**Share of Sn replaced by Pb and the volume per atom of CsSnI3 (P4/mbm)**

Calculations with PBE in CP2K show at which share of Sn replaced by Pb the volume per atom of CsSnI3 (P4/mbm) comes to 50.587 Å³, within 0.070 Å³. The available settings are 0, 25, 50, 75 and 100 %. No others can be used.

The first run, at 100 %, gives 50.969 Å³. The search started from an extreme setting. That run gave a value that was too high. All remaining settings therefore lie on one side. The next choice was 75 %, which gave 50.630 Å³. This is close enough to the target of 50.587 Å³. The search stops here.